# Setting biaxial strain in the (001) plane to obtain a target density for TaFeSb (half-Heusler)

This search looked for the biaxial strain in the (001) plane that brought the density of TaFeSb (half-Heusler) to 11.45 g/cm³, with a tolerance of 0.02 g/cm³, using WC in GPAW. Runs were possible only at the following settings: -1, -0.5, 0, +0.5 and +1 %.

Starting at 0 %, the calculated value was 11.61 g/cm³. The current value was too high, and stretching a crystal usually lowers its density. Accordingly, +1 % was chosen as the next setting. Its run gave 11.45 g/cm³. This met the tolerance, and no further runs were needed. In total, two runs were made.